Here we have 12 point defects in crystals that contain fluorine, and we want the one whose substitution energy is 6.74 eV, within 0.30 eV. We'll compute substitution energy candidate by candidate with SevenNet-l3i5 in SevenNet.

Here is the change in volume per atom of each candidate, from earlier calculations:

```
candidate     crystal structure                                                            defect  change in volume (%)
NaF                   rock salt                                         O-doped, cell of 32 atoms                 1.611
MgF2                     rutile                                         O-doped, cell of 24 atoms                 0.800
PbClF                      Pmmn  O-doped, −2% biaxial strain in the (100) plane, cell of 24 atoms                 0.028
CaSnF6                      R-3                                        Ga-doped, cell of 32 atoms                -2.466
KLaF4                    Pmn2_1                                        Na-doped, cell of 24 atoms                -2.624
LiPtF6                      R-3                                        Ge-doped, cell of 32 atoms                -1.743
CaF2                   fluorite                                        Cl-doped, cell of 48 atoms                 2.766
RbF                   rock salt                                        Cs-doped, cell of 32 atoms                 1.348
Ca3PbF8                    Cmmm                                         S-doped, cell of 24 atoms                 5.353
Sc2H3F3                     R32                                        Cl-doped, cell of 32 atoms                -1.525
SrF2                   fluorite                                        Na-doped, cell of 24 atoms                 2.743
Sr2Ti2Sb2OF2             I4/mmm                                         S-doped, cell of 36 atoms                -1.603
```

In point defects in crystals that contain fluorine, the trend from earlier results is that the substitution energy is mostly higher where the change in volume per atom is larger. We'll let that guide the choice. We start with O-doped MgF2, and its substitution energy comes out at 4.09 eV. This is too low. A crystal with a larger change in volume per atom is next. This is Na-doped SrF2, with a change in volume per atom of 2.743 %. It gives 6.80 eV. This one meets the target of 6.74 eV within the tolerance, which makes it the crystal we were after.